**Finding the thickness of a film with (10-10) faces at which LiIO3 (P6_3) reaches a set electron affinity**

We look for the thickness of a film with (10-10) faces that brings the electron affinity of LiIO3 (P6_3) to 2.930 eV, within 0.030 eV, calculating each setting with SCAN in VASP 6.6.1. The geometries were taken from an earlier relaxation with PBEsol. We can only run the calculations at 4.7, 9.4, 14 and 18.7 Å.

The search opens with a run at 14 Å, which gives 2.830 eV. This falls short of the target. A second run at 18.7 Å shows how the value responds, giving 2.917 eV. The value lies within the tolerance of the target, so no further runs are needed.